The aim of this part is to find the biaxial strain in the (001) plane at which the volume per atom of Al4SbAs2P (I-4) reaches 24.15 Å³, to within 0.03 Å³, using PBEsol calculations in Quantum ESPRESSO. Only the settings 0, +0.8, +1.6 and +2.4 % were available for the runs.

The first run, at 0 %, gives 23.65 Å³. Physics gives a clear hint here: stretching a crystal usually gives it more volume. With the value too low, the next setting to try was +0.8 %, and it produced 23.83 Å³. From a linear estimate based on the last two runs, the target should be reached at about +2.22 %. Running at the nearest available setting, +2.4 %, gives 24.17 Å³. This is close enough to the target of 24.15 Å³, so the search ended after three runs.